At which pressure does the band gap of Si6SnC7 (R3m) reach 0.52 eV, within 0.01 eV? Calculations with PBEsol in SIESTA answer this. The structures used here are not relaxed with the present method but had been relaxed earlier with PBE. We are restricted to the settings 0, 2, 4 and 8 GPa, since these are the only ones for which calculations can be run.

We begin at 0 GPa and obtain 0.55 eV. The first run used a setting at one end of the available range, and its value came out too high. Only the settings on one side of it therefore remain, and the next is 4 GPa, which gives 0.49 eV. A linear estimate from the last two runs places the target near 2.0 GPa. We take the nearest available setting, 2 GPa, and obtain 0.52 eV. That is within the tolerance, and the search stops here.